The search looks for the share of Sc replaced by In that brings the density of ScN (rock salt) to 5.380 g/cm³ within 0.200 g/cm³, using LAK calculations in VASP. The available settings are 0, 25, 50, 75 and 100 %. Runs at other settings are not possible.

At 100 %, the first calculation gives 8.213 g/cm³. The first run was made at an end of the range, and its value exceeds the target. This leaves settings on one side only, and 50 %, run next, gives 6.303 g/cm³. A straight line through the last two runs reaches the target at about 26 %. The nearest available setting, 25 %, gives 5.278 g/cm³. That is close enough to 5.380 g/cm³, and no further runs are made.